The aim here is to find the biaxial strain in the (0001) plane at which the mean nearest-neighbour distance of ScZn2Al3O8 (R-3m) reaches 1.961 Å within 0.001 Å, using CHGNet 0.3.0 calculations in the chgnet package. Runs are available at -0.8, 0, +0.8 and +1.6 % and at no other settings, which means the setting in question can only be one of these.

The search begins at 0 %, where the result is 1.955 Å.

It is known that stretching a crystal usually moves its atoms apart. With the current value too low, this pointed the search toward +0.8 %, and the run there gave 1.961 Å. This satisfies the tolerance, and the search is complete.